Unnamed-code calculations with r2SCAN+D3(BJ) guide the search. The target is an effective electron mass of 3.865 mₑ for FeC5O5 (C2/c), within 0.004 mₑ. We vary the biaxial strain in the (001) plane. We restrict the search to the settings we can compute, which are -2, -1, 0 and +1 %.

Run one uses -1 % and yields 3.911 mₑ.

The value is too high. One run does not show which way to go, so we try +1 %. It gives 3.863 mₑ.

The result is within the tolerance, so no further run is needed.